The question was which of 10 crystals of space group P3 had a formation energy of -1.040 eV/atom, within 0.060 eV/atom. The formation energy was calculated for one candidate at a time with PBEsol in VASP.

Values of mean nearest-neighbour distance from earlier calculations were available for all candidates and are given below.

| candidate | mean nearest-neighbour distance (Å) |
|---|---|
| Na6SO5 | 1.95 |
| Ta3W3C2N | 2.11 |
| Si6GeSn3C2 | 2.05 |
| La6Ag2SiGeS14 | 2.43 |
| WSi2GeO8 | 1.66 |
| Ca3Ag3As2P | 2.77 |
| Ta3NbCr2N6 | 2.01 |
| SiSn3O8 | 1.80 |
| Ti2GeSnO8 | 1.78 |
| Mg6TeSeS4 | 2.48 |

In earlier results for crystals of space group P3, those with a larger mean nearest-neighbour distance tended to have a higher formation energy. Candidates were chosen with this in mind.

The first candidate was SiSn3O8, whose formation energy came out as -1.698 eV/atom. Too low. The search moved to a larger mean nearest-neighbour distance and chose Si6GeSn3C2, at 2.05 Å, which gave 0.189 eV/atom. Taking a linear estimate through the two latest results, the target corresponded to a mean nearest-neighbour distance of about 1.89 Å. Na6SO5 came nearest with 1.95 Å and gave -1.069 eV/atom. The search ended here, since this was the crystal that had been sought.